To determine at which biaxial strain in the (0001) plane the mean nearest-neighbour distance of Ga3InTe2Se2 (P3m1) comes to 2.5627 Å (within 0.0010 Å), we performed a series of PBE+D4 calculations with VASP 6.6.1. Runs can be carried out only at -2.4, -1.6, -0.8 and 0 %, with no intermediate settings.

At 0 %, the initial run returns 2.5750 Å. So far the value is too high. It is known that stretching a crystal usually moves its atoms apart, and the search therefore continues with -1.6 %, for which we obtain 2.5647 Å. This moves toward the target without reaching it, and the next run, further on at -2.4 %, yields 2.5597 Å. No available setting reproduces 2.5627 Å within the tolerance. The results for the neighbouring settings -2.4 % and -1.6 % enclose the target, and the one for -1.6 %, 2.5647 Å, comes closest. Interpolating linearly between them places the target at about -1.92 %.

The table below lists all of the runs described above, in the order in which they were carried out.

```
strain (%),mean nearest-neighbour distance (Å)
0,2.5750
-1.6,2.5647
-2.4,2.5597
```